### Which of the crystals of two elements has the density we want

Which of 14 crystals of two elements has a density of 5.064 g/cm³, to within 0.400 g/cm³? To find out, the density is calculated for one candidate at a time with PBE in the unnamed plane-wave code.

The candidates and their known values of mean atomic mass are these:

| candidate | mean atomic mass (u) |
|---|---|
| Ta3Br (Cu3Au type) | 156 |
| Ta3Br (P4/mmm) | 156 |
| Be3S5 (Cmmm) | 23 |
| K3W2 (R-3m) | 97 |
| SbAs2 (P6/mmm) | 91 |
| BaC3 (P6_3/mmc) | 43 |
| WC4 (Pm-3m) | 46 |
| GaMo (WC type) | 83 |
| GaC2 (P4/nmm) | 31 |
| GaMo (R-3m) | 83 |
| Ga2H (rutile) | 47 |
| Ga2As (P4/nmm) | 71 |
| PtOs2 (I4/mmm) | 192 |
| MoTe2 (Fm-3m) | 117 |

Previous results for crystals of two elements suggest a useful rule: where the mean atomic mass is higher, the density is mostly higher too. The search makes use of this.

Beginning with BaC3, we obtain a density of 3.421 g/cm³. The result falls short, pointing to a crystal with a higher mean atomic mass. We take Ga2As, at 71 u, and obtain 5.976 g/cm³. A straight line through the last two points suggests a mean atomic mass near 61 u. Of those left, Ga2H (47 u) comes closest, and yields 5.043 g/cm³. This is the crystal being sought, so the search ends here.